**Reaching a chosen band gap in ZrHfSe2S2 (single layer) by adjusting the biaxial strain in its plane**

For ZrHfSe2S2 (single layer), the biaxial strain in its plane giving a band gap of 1.055 eV within 0.020 eV is sought through PBE calculations in GPAW. The accessible settings are limited to 0, +1, +2 and +3 %.

The first run, at 0 %, gives 0.729 eV.
Starting from the outermost setting produced a result that was too low. This leaves one side of the range, and +1 % is tried next, giving 0.844 eV.
Linear estimation from the last two points suggests about +2.8 %, so +3 % is run next, yielding 1.052 eV.
The result agrees with the target of 1.055 eV within the tolerance, and the search is complete.

Below, the runs appear in the order in which they were made.

| strain (%) | band gap (eV) |
|---|---|
| 0 | 0.729 |
| 1 | 0.844 |
| 3 | 1.052 |